Which biaxial strain in the (0001) plane gives Ta2Nb2WC5 (R-3m) a volume per atom of 11.27 Å³, to within 0.02 Å³? Calculations with PET-MAD-S 1.6 in UPET 0.3.1 are used to find out. Consider only -2, -1, 0, +1 and +2 %, since runs at any other setting are not possible here.

A first calculation at 0 % gives 11.04 Å³. The current result is too low. It is known that stretching a crystal usually gives it more volume. The search therefore moves to +2 %, which gives 11.26 Å³. The result is within the tolerance of the target value, so no further run is needed. The search took two runs.